**Search among crystals that contain phosphorus for a crystal with the wanted Debye temperature**

This search goes through 10 crystals that contain phosphorus one at a time, calculating the Debye temperature with PET-OMat-S in UPET 0.3.1, until one reaches 291.6 K within 9.0 K. The mean nearest-neighbour distance of each candidate is known from earlier calculations:

```
candidate    structure  mean nearest-neighbour distance (Å)
K4CuP2            R-3m                               2.8421
Al4AsP3           P3m1                               2.3988
Ga4Sb2AsP        P-42m                               2.5139
Ga4In2As3P3       P3m1                               2.4792
Li4Zn4AsP3       P-43m                               2.5050
Ga4Sb3P          P-43m                               2.5427
TaNb4P5           C2/m                               2.5151
Al4As2PN            Cm                               2.1748
GaBPN           Pmn2_1                               1.7781
Al3AsP2           Imm2                               2.3978
```

For crystals that contain phosphorus, earlier data show a lower Debye temperature mostly accompanying a larger mean nearest-neighbour distance. That trend informs which candidate comes next.

1. The first candidate is Li4Zn4AsP3, and its Debye temperature comes out as 482.1 K.
2. Since that is too high, K4CuP2 is run next for its larger mean nearest-neighbour distance (2.8421 Å). It gives 211.9 K.
3. The value falls short, so we pick Ga4Sb3P, with a smaller mean nearest-neighbour distance of 2.5427 Å. Result: 268.8 K.
4. Below target, hence a candidate with a smaller mean nearest-neighbour distance: Ga4Sb2AsP, with 2.5139 Å, giving 291.1 K.

This crystal meets the target of 291.6 K, so no further candidates need checking.